### Minimum direct gap of Si2Ge3Sn (I-4m2) versus strain along [001] under uniaxial stress: search for a target value

The aim is to find the strain along [001] under uniaxial stress at which the minimum direct gap of Si2Ge3Sn (I-4m2) reaches 0.540 eV, within 0.005 eV. Calculations with GLLB-SC in GPAW are used. The crystal structures were relaxed beforehand with PBEsol. Results can be obtained for -1, -0.5, 0, +0.5 and +1 %, but not for intermediate or other settings.

We start at +1 % and obtain 0.549 eV.
With the value of the first run too high at the extreme setting, the search can proceed in one direction only. It continues with 0 %, giving 0.502 eV.
The results at 0 % and +1 % bracket the target. A run at +0.5 %, between them, gives 0.526 eV.
The target of 0.540 eV lies between the results for +0.5 % and +1 %, which are neighbouring settings, yet neither result is within tolerance. The search ends without a match. The nearest result, 0.549 eV, comes from +1 %. Linear interpolation places the target at about +0.80 %.